There are 9 crystals of space group R3m that contain sulfur to choose from. We want an effective hole mass of 0.201 mₑ, with a tolerance of 0.010 mₑ. Quantum ESPRESSO computes one candidate at a time with PBEsol.

The band gap of every candidate is known from earlier calculations. It is shown below.

\begin{tabular}{lr}
\hline
candidate & band gap (eV) \\
\hline
MgZn3SeS3 & 1.6 \\
CdPb3Se3S & 0.3 \\
Mg4CdSe2S3 & 2.1 \\
MgCd3Se2S2 & 0.8 \\
CuCSN & 2.1 \\
MgZn2CdS4 & 1.6 \\
Be4CdS5 & 1.8 \\
MgZn2BeS4 & 2.6 \\
Cd7Se2S5 & 0.5 \\
\hline
\end{tabular}

For crystals of space group R3m that contain sulfur, band gaps and effective hole masses mostly rise together in earlier results. So a larger band gap points to a larger effective hole mass. The choice follows this rule.

First candidate: Cd7Se2S5, with an effective hole mass of 0.272 mₑ. The result lies above the target. So we move to a smaller band gap. CdPb3Se3S, with 0.3 eV, gives 0.205 mₑ. This crystal is the one we were looking for. The search ends.